### Crystals of four elements: search for a prescribed formation energy

This section describes a search among 11 crystals of four elements for one whose formation energy equals -2.6893 eV/atom, within 0.0800 eV/atom. Each candidate is calculated individually with PBEsol in the unnamed code. Values of the mean nearest-neighbour distance from earlier calculations are available for each candidate and are shown in the table below.

| candidate | structure | mean nearest-neighbour distance (Å) |
|---|---|---|
| Li12Au4SO11 | Amm2 | 1.95 |
| ZrTi2VN4 | P4/mmm | 2.05 |
| Ca4LiB3N6 | Im-3m | 1.74 |
| Hg8Te4Se3S | C2/m | 2.85 |
| Ti2Ta3V2C7 | R-3m | 2.15 |
| Ga4Te2Se3S | Cm | 2.41 |
| ScAlBi2O6 | P-6m2 | 2.04 |
| TiNb2VO8 | Cm | 1.89 |
| Y2AlGa2N5 | I-4m2 | 2.02 |
| SmCoPF | P4/nmm | 2.32 |
| GaIn4Sb2P3 | Cm | 2.53 |

For crystals of four elements, previous results indicate that the formation energy is mostly higher where the mean nearest-neighbour distance is larger. The next candidate is chosen on this basis. The search begins with SmCoPF. Its formation energy is calculated to be -2.0922 eV/atom. The target has been exceeded, which calls for a smaller mean nearest-neighbour distance. The next candidate is ZrTi2VN4, with 2.05 Å, and the result is -1.6624 eV/atom. Against the expected trend, ZrTi2VN4 lies further from the target than before. The mean nearest-neighbour distance evidently does not determine the result alone, and the search proceeds. Since the result exceeds the target, the next candidate should have a smaller mean nearest-neighbour distance. TiNb2VO8, at 1.89 Å, is selected and yields -2.6695 eV/atom. This is the crystal that was sought, and the search concludes here.